Calculations with optB88-vdW, performed in SIESTA, are used to find the strain along [1-100] under uniaxial stress that brings the minimum direct gap of SnS2 (R-3m) to 0.597 eV within 0.020 eV. The settings accessible to the calculations are restricted to 0, +1.5, +3 and +4.5 %.

The first calculation, at 0 %, gives 1.040 eV.

A value that was too high was obtained at the extreme setting used first, so that only one side of the range was left to be searched. The calculation with +3 % gave 0.745 eV.

A linear estimate from the last two runs places the target at about +4.5 %. The calculation is therefore performed at +4.5 %, the closest available setting, and yields 0.599 eV.

The target value, 0.597 eV, is thus reached within the tolerance, and the search was stopped.